At which biaxial strain in the (001) plane does the density of ZrCuHg2 (F-43m) reach 12.588 g/cm³, within 0.009 g/cm³? We answer this with PBEsol calculations in Quantum ESPRESSO 7.5. Only 0, +1, +2 and +3 % can be chosen as settings for a run.

We start at 0 % and obtain 12.687 g/cm³.

At this point the value is too high. Recall that stretching a crystal usually lowers its density. Following this, we move to +2 %, which gives 12.589 g/cm³.

This matches the target of 12.588 g/cm³ within the tolerance, so the search stops after two runs.